## Adjustment of biaxial strain in the (001) plane toward a set band gap for PbCO3 (Pnma)

The band gap of PbCO3 (Pnma) was to be brought to 4.94 eV, within 0.01 eV, by choosing the biaxial strain in the (001) plane. Each run used HSE06@PBE in GPAW. Structure relaxation had been done earlier with PBE. Runs were possible only at -1, 0, +1 and +2 %.

Run 1 was made at +1 % and gave 4.90 eV. Since the result was too low and the direction was not yet known, a run at −1 % was added. It returned 4.80 eV.

The last two results, joined by a straight line, pointed to about +1.8 %. The nearest setting was +2 %, which gave 4.94 eV. The tolerance was met at this point, and the search for 4.94 eV was complete.

Below is the full sequence of runs, given in the order they were performed.

\begin{tabular}{lr}
\hline
strain (\%) & band gap (eV) \\
\hline
1 & 4.90 \\
-1 & 4.80 \\
2 & 4.94 \\
\hline
\end{tabular}